### Finding the share of In replaced by Ga that gives InTe (I4/mcm) a specified lattice parameter a

For InTe (I4/mcm), the share of In replaced by Ga is sought at which the lattice parameter a equals 8.0966 Å within a tolerance of 0.0300 Å. The calculations are done with PBEsol in the unnamed code. Runs are possible at 0, 25, 50, 75 and 100 %, and at no intermediate or other setting.

The first run, at 50 %, gives 8.1670 Å.

This value is too high. Since a single run does not show in which direction to move, a second run is made at 0 %. It gives 8.3323 Å.

A straight line through the last two runs reaches the target at about 71 %. The nearest available setting is 75 %, which gives 8.0060 Å.

No available setting meets the target of 8.0966 Å. The neighbouring settings 50 % and 75 % bracket it, yet both results fall outside the tolerance. The nearest is 50 %, at 8.1670 Å, and linear interpolation between the two places the target at about 61 %.